Tuning the minimum direct gap of PtSe2 (single layer) by strain along the line at right angles to a shortest lattice vector under uniaxial stress

We look for the strain along the line at right angles to a shortest lattice vector under uniaxial stress at which the minimum direct gap of PtSe2 (single layer) reaches 1.335 eV, within 0.010 eV, using PBEsol in VASP. Runs can only be done at 0, +1, +2 and +4 %.

The first run, at 0 %, gives 1.542 eV.

Starting from an extreme setting left just one direction open once the first value proved too high. Next in line is +2 %, which yields 1.442 eV.

From a straight line through the two latest results, the target should lie near +4.1 %. The closest setting, +4 %, gives 1.336 eV.

Since this falls within the tolerance, no further run is needed.